Screening crystals that contain lead by Sommerfeld coefficient

Find one of 11 crystals that contain lead whose Sommerfeld coefficient is 19.89 mJ/(K²·mol of atoms), within 0.80 mJ/(K²·mol of atoms). You compute the candidates one after another using PBEsol+DMFT in w2dynamics 1.1.5 on the bands of Quantum ESPRESSO 7.5. You start from structures that were already relaxed with r2SCAN. DMFT describes the paramagnet at 600 K. Earlier calculations give the quasiparticle mass enhancement for every candidate. We collect these values in the following table.

| candidate | structure | mass enhancement |
|---|---|---|
| FeGePb | P4/mbm | 4.19 |
| RuPb2 | P4/mmm | 1.20 |
| SrCuPbO3 | C2/c | 1.27 |
| RuPbO3 | P6_3/mmc | 2.01 |
| InRuPb | Imma | 1.16 |
| PdPb | NiAs type | 1.02 |
| Co2Sn3Pb | Fmm2 | 1.41 |
| Fe2Sn3Pb | Fmm2 | 4.67 |
| Mo3PbO8 | Immm | 2.23 |
| CoPb2 | I4/mcm | 1.70 |
| CuPb2O3 | Immm | 1.23 |

Among crystals that contain lead, those with a larger quasiparticle mass enhancement mostly have a larger Sommerfeld coefficient in earlier results, and this guides our choice. The search begins with CuPb2O3. The calculation yields a Sommerfeld coefficient of 0.37 mJ/(K²·mol of atoms). Too low, so you choose Fe2Sn3Pb, whose quasiparticle mass enhancement is larger at 4.67. The calculation gives 23.06 mJ/(K²·mol of atoms). A straight line through the two latest results reaches the target at a quasiparticle mass enhancement of about 4.19. The best match left is FeGePb (4.19), and it yields 20.13 mJ/(K²·mol of atoms). That matches the target of 19.89 mJ/(K²·mol of atoms), and the search ends after three runs.